**Finding the share of Cl replaced by Br that gives LiCl (rock salt) the wanted lattice parameter a**

Task: find the share of Cl replaced by Br at which the lattice parameter a of LiCl (rock salt) reaches 5.1730 Å, within 0.0200 Å. Each trial is a PBEsol calculation in Quantum ESPRESSO 7.5. You may choose from 0, 25, 50, 75 and 100 %, and no other settings are possible.

A first calculation at 0 % yields 5.0631 Å.

Since the starting setting was an extreme one and its result came out too low, the search can only move in one direction. Trying 50 % gives 5.2504 Å.

Drawing a straight line through the last two results gives an estimate of about 29 %. We run at 25 %, the nearest available setting, and get 5.1612 Å.

This result lies within the tolerance, and the search ends here.